The 10 candidates are crystals that contain zinc, and the aim is a density of 3.9 g/cm³ within 0.3 g/cm³. Calculations use PET-OMAD-S in UPET 0.3.1, one candidate per run. Known in advance for all candidates is the mean atomic mass, given in the following table.

| candidate | mean atomic mass (u) |
|---|---|
| SrZn2Sb2 (P-3m1) | 92 |
| Zn2AlAg2As (P4mm) | 75 |
| La2ZnPtGe2 (P-6m2) | 114 |
| Ca2ZnCl2O2 (I4/mmm) | 35 |
| Zn3Pt3Sb2 (Pmm2) | 128 |
| Mg2ZnCd3Te6 (C222) | 101 |
| Zn2PdPt (Cmcm) | 108 |
| ZnCd3Sn2Se5S (P3m1) | 89 |
| Zn2Au (antifluorite) | 109 |
| LiZnSb (P6_3mc) | 65 |

Among crystals that contain zinc, a higher mean atomic mass has mostly gone with a higher density in earlier results. The choice is guided by this.

First candidate: Zn2PdPt. Result: 13.0 g/cm³.

To bring the result down, Ca2ZnCl2O2 is calculated next, with a lower mean atomic mass of 35 u. It gives 3.7 g/cm³.

The target of 3.9 g/cm³ is met by this crystal. The search is complete after two runs.